### Screening crystals that contain lead for a given longitudinal speed of sound

The aim here is to find, among 15 crystals that contain lead, one with a longitudinal speed of sound of 4.775 km/s to within 0.100 km/s. Each candidate is calculated in turn using MACE-MPA-0 in MACE 0.3.16.

The mean atomic mass is already known for each candidate and is listed below.

| candidate | structure | mean atomic mass (u) |
|---|---|---|
| Ca3In3CdPb | R-3m | 98.04 |
| HfRuPb2O6 | Fm-3m | 79.00 |
| SnPbSeS | Pmm2 | 109.24 |
| Hf2SnPbO6 | P4/mmm | 77.89 |
| Ba2PdPbO4 | I4/mmm | 81.53 |
| Sr2HfPbO6 | Fm-3m | 65.69 |
| MgPbSeS | Pmm2 | 85.63 |
| ZrPb2O6 | P-3m1 | 66.85 |
| BeCdPb2As4 | I-42m | 104.44 |
| TiPbSeO2 | P4/mmm | 73.21 |
| ZrPbSeO2 | P4/mmm | 81.88 |
| YPbPO | P4/mmm | 85.77 |
| ZnPbTe2 | R-3m | 131.94 |
| BaZr2PbO6 | Pmm2 | 62.30 |
| BaNb2PbO6 | P4mm | 62.63 |

For crystals that contain lead, a higher mean atomic mass has mostly gone along with a lower longitudinal speed of sound in earlier results. That trend guides which candidate to try. Our first calculation, for YPbPO, yields 4.596 km/s. With the result below the target, we try ZrPbSeO2, whose mean atomic mass of 81.88 u is lower. Its result is 4.842 km/s. It therefore matches the target of 4.775 km/s, and the search is complete.